**Searching crystals that contain phosphorus for a crystal with the density I need**

The question is which of 13 crystals that contain phosphorus has a density of 6.36 g/cm³, within 0.10 g/cm³. The density is calculated for one candidate at a time with WC in SIESTA 5.4.2. The mean atomic mass is already known for every candidate and is listed below.

```
candidate	structure	mean atomic mass (u)
Li2P2C	I4/mmm	17.57
Al5AsP4	I-4m2	33.37
LiZn4Bi2P	P4/mmm	89.67
GaIn3As2P2	Cm	78.25
Al5As3P2	Imm2	42.16
In3SbP2	I-4m2	88.03
NbP	rock salt	61.94
Al3InP4	Amm2	39.96
Ca3Ag3SbAsP	P-6	74.61
Al4Sb3P	P-43m	63.02
ZrCuSiP	P4/nmm	53.46
AlGa6As3P4	R3m	56.71
Na4HgP2	R-3m	50.64
```

Earlier results for crystals that contain phosphorus show that those with a higher mean atomic mass mostly have a higher density, which helps guide the choice of the next candidate.

Starting with ZrCuSiP, the calculation gives 5.92 g/cm³. The result is too low, so a crystal whose mean atomic mass is higher comes next. That is NbP (61.94 u), which gives 6.42 g/cm³. NbP meets the target with 6.42 g/cm³, after two runs.